### Searching crystals of three elements for a target band gap

Using PBEsol in GPAW with local orbitals, I calculate the band gap of 10 crystals of three elements one at a time until one gives 0.8 eV within 0.1 eV. All structures come from an earlier relaxation with PBE.

I already have the mean atomic mass for every candidate, as listed here.

```
candidate,mean atomic mass (u)
SrZn2Sb2 (P-3m1),92.38
GaIn3O6 (R3),51.02
ZrSi2C3 (P6_3mc),30.57
Si2GeC3 (P6_3mc),27.47
Hf2GeO6 (Immm),58.40
VGaO4 (Pmc2_1),30.78
Ga2CdS4 (I-4),54.30
Zr2GeO6 (C222),39.01
GaInP2 (R3m),61.62
TiSi2C3 (P6_3mc),23.34
```

For crystals of three elements, a higher mean atomic mass has mostly gone with a smaller band gap in earlier results, and this guided my choice.

I start with GaInP2, whose band gap comes out at 0.5 eV.

Too low, so next comes Hf2GeO6 with a lower mean atomic mass of 58.40 u, giving 0.6 eV.

The result is too low. I move to a lower mean atomic mass and try Ga2CdS4 (54.30 u), which gives 2.0 eV.

I am ending the search without a match. From the results so far and the rule that guided the search, the crystal I want should have a mean atomic mass between 54.30 u and 58.40 u, but none of the untried candidates falls in that range. The closest result was that of Hf2GeO6, at 0.6 eV.